LDA calculations in VASP locate the biaxial strain in the (001) plane that gives Ba2HfTiO6 (Pmm2) a volume per atom of 13.39 Å³, within 0.03 Å³. The setup permits calculations at -1.2, 0, +1.2 and +2.4 % and at no other settings.

We start at +2.4 % and obtain 13.63 Å³. The current result is too high, and stretching a crystal usually gives it more volume. The search therefore tries 0 % next and obtains 13.19 Å³. From the last two runs, a linear estimate gives about +1.1 %. The closest setting is +1.2 %, and it gives 13.40 Å³. That result meets the tolerance, and the search ends after three runs.

The table below gives the full sequence of runs, in the order in which we made them.

| strain (%) | volume per atom (Å³) |
|---|---|
| 2.4 | 13.63 |
| 0 | 13.19 |
| 1.2 | 13.40 |